# Finding the biaxial strain in the (001) plane at which CoNiSiGe (P2_1) reaches a given density of states near the Fermi level

In this exercise, the biaxial strain in the (001) plane is varied until the density of states near the Fermi level of CoNiSiGe (P2_1) equals 0.491 states/eV per atom within 0.004 states/eV per atom. The values are calculated with PBE using VASP 6.6.1. The search is restricted to the settings at which runs can be performed, namely -2, -1, 0, +1 and +2 %.

The calculation at 0 %, our starting point, gives 0.471 states/eV per atom.

This is too low. With a single run the direction is not yet known, so a second run is made at -2 %. It gives 0.428 states/eV per atom.

Drawing a straight line through the two most recent points, we expect the target at roughly +0.9 %. The closest setting we can use is +1 %. It gives 0.491 states/eV per atom.

The result is within the tolerance, so the target of 0.491 states/eV per atom is met and no further runs are needed.